Candidate search for a given band gap among crystals that contain gallium

Target: a band gap of 0.696 eV, within 0.090 eV, among 12 crystals that contain gallium. Candidates are calculated one at a time with PBE+D3 in SIESTA 5.4.2. Volume per atom from earlier calculations, by candidate:

```
candidate   structure  volume per atom (Å³)
AlGa3Sb4        P-43m                29.778
GaInSe2           R3m                27.734
Ga3SbAsP         Imm2                24.652
Ga2S3              Cc                21.757
Ga3AlN4          P3m1                11.403
Ga3In2P5           C2                22.909
Ga2CdS4           I-4                22.710
AlGaIn2Sb4         Cm                32.754
Ga3InSb4         Pmm2                31.197
AlGa4As5          I-4                23.596
AlGa2InSb4       P3m1                31.291
GaS            P6_3mc                22.250
```

The choice relies on earlier results for crystals that contain gallium: where the volume per atom is larger, the band gap is mostly smaller.

The first candidate is GaInSe2, with a band gap of 0.243 eV. Below target. Ga3SbAsP, whose volume per atom is smaller at 24.652 Å³, gives 0.180 eV. The result for Ga3SbAsP moved away from the target, against the rule of thumb. Volume per atom is not all that counts. The search continues. Since the value is too low, I pick Ga2S3, whose volume per atom is smaller at 21.757 Å³. Result: 1.726 eV. The last two results, joined by a straight line, place the target near a volume per atom of 23.686 Å³. AlGa4As5, with 23.596 Å³, is closest of those left. Result: 0.661 eV. This crystal is the one sought. Search complete.